Target: a band gap of 1.446 eV ± 0.020 eV for AlGaAsP (Pmm2). Parameter varied: biaxial strain in the (001) plane. Method: MS2, GPAW 26.7.0. Calculations can be carried out at the following settings only: -3, -2, -1 and 0 %.

Run 1, at 0 %, gives 1.560 eV. The first run used an end setting of the range and its result was too high, so only settings on one side remain. The next is -2 %, which gives 1.354 eV. On a linear estimate the target lies at about -1.1 %. Of the settings available, -1 % is nearest. It gives 1.459 eV. The value is within the tolerance, which ends the search after three runs.